Which biaxial strain in the (0001) plane brings GaIn3Se2S2 (P3m1) to the wanted mean nearest-neighbour distance

You wanted to know at which biaxial strain in the (0001) plane GaIn3Se2S2 (P3m1) has a mean nearest-neighbour distance of 2.5669 Å, to within 0.0020 Å. I ran PBE+D3(BJ) in GPAW at several settings to find out. For the setting itself, the options are limited to -1.5, 0, +1.5 and +3 %.

I started at 0 %, which gave 2.5529 Å. With the current value too low, and given that stretching a crystal usually moves its atoms apart, the sensible next step was +1.5 %. It produced 2.5656 Å. Since that falls inside the tolerance, no further runs were needed. In total it took two runs.